For BiIO (single layer), the question is at which strain along a shortest lattice vector under uniaxial stress the electron affinity reaches 4.07 eV, within 0.01 eV. Calculations with PBE0@PBE in GPAW 26.7.0 answer it one run at a time. These calculations start from structures that had already been relaxed, using LDA rather than the method applied here. Only the following settings can be computed: 0, +1, +2 and +3 %.

The first run, at 0 %, gives 4.01 eV. The first run already used a setting at one end of the available range, and its result came out too low. That leaves only settings on one side to try, so the next run uses +1 %. It gives 4.07 eV. This result is within the tolerance, which brings the search to an end.